The question here is at which strain along [010] under uniaxial stress the uniaxial stress of TaNbW2Mo2 (Amm2) comes within 0.4 GPa of −4.5 GPa. I answered it with PET-OMAD-S calculations in UPET 0.3.1. My runs can be set up at -2, -1, +1 and +2 % and nowhere else.

My first run was at +2 %, and the result is 4.1 GPa. So far the value is too high. Since more stretching needs more tensile stress, I moved to +1 %, which gives 2.0 GPa. A straight line through the two latest runs points to about −2.1 %. The nearest available setting is −2 %, where I obtained −4.4 GPa. This is within the tolerance, so I ended the search here.